The search covers 14 crystals with the wurtzite structure, with a target minimum direct gap of 6.0 eV and a tolerance of 0.3 eV. Calculations are made with PBE+D3 in CP2K 2026.2, one candidate at a time.

For each candidate, the known mean atomic mass is given in the following table.

\begin{tabular}{lr}
\hline
candidate & mean atomic mass (u) \\
\hline
ZnTe & 96.49 \\
GaN & 41.87 \\
LiF & 12.97 \\
LiBr & 43.42 \\
ZnSe & 72.18 \\
BN & 12.41 \\
AlAs & 50.95 \\
InP & 72.90 \\
CdSe & 95.69 \\
MgO & 20.15 \\
AlSb & 74.37 \\
BP & 20.89 \\
CdS & 72.23 \\
LiCl & 21.20 \\
\hline
\end{tabular}

In choosing among the candidates, use is made of the observation that, for crystals with the wurtzite structure, a higher mean atomic mass mostly goes with a smaller minimum direct gap. The first candidate is LiBr, with a minimum direct gap of 4.9 eV. This is too low, so a crystal with a lower mean atomic mass is taken next: LiCl, with 21.20 u. It gives 6.0 eV. The search among the crystals ends here, since this one fulfils the condition.